At what shear strain between [110] and [001] does the Fermi velocity of HfTi3 (P4/mmm) come to 2.728 ×10⁵ m/s, within 0.004 ×10⁵ m/s? To find out, we ran PBEsol calculations in FLEUR at several settings. The geometries were taken from an earlier relaxation with PBE. Because runs can only be done at 0, +2.25, +4.5 and +6.75 %, the question has to be settled at one of these settings.

The search begins at +6.75 %, where the value is 2.666 ×10⁵ m/s. Since the extreme setting we began with gave a value that was too low, the search could only proceed in one direction. Running +4.5 % next gave 2.697 ×10⁵ m/s. The linear estimate from the last two runs is about +2.2 %. The closest setting we can use is +2.25 %, which yields 2.728 ×10⁵ m/s. This meets the tolerance, and the search is finished.